For B2SbAs (R3m), the strain along [0001] under uniaxial stress that gives a minimum direct gap of 1.81 eV within 0.01 eV is determined with LDA, using CP2K 2026.2. The available settings are limited to -3, -1.5, 0, +1.5 and +3 %.

At 0 %, a value of 1.70 eV is obtained in the first run. A second run at -1.5 % is needed, because the first value is too low and one run gives no direction. It yields 1.62 eV. From a straight line through the two most recent results, the target is expected near +2.1 %. At +1.5 %, the closest available setting, 1.76 eV is obtained. The last two runs, joined by a straight line, point to about +2.6 %. The nearest setting that can be used is +3 %, where 1.81 eV is found. This is within the tolerance, and the search ends after four runs.